# CaSi (Cmcm): adjusting thickness of a film with (001) faces to reach a set work function

At what thickness of a film with (001) faces does CaSi (Cmcm) have a work function of 3.404 eV, within 0.008 eV? PBE runs in GPAW 26.7.0 are used to find out. The available settings are 5.8, 7.8, 9.7 and 11.7 Å, and nothing in between can be run.

Starting at 5.8 Å yields 3.481 eV. Already at an end of the range, the first run gave a value that is too high. That leaves settings on one side only. Next is 9.7 Å, which gives 3.409 eV. That is within the tolerance of the target, so the search ends.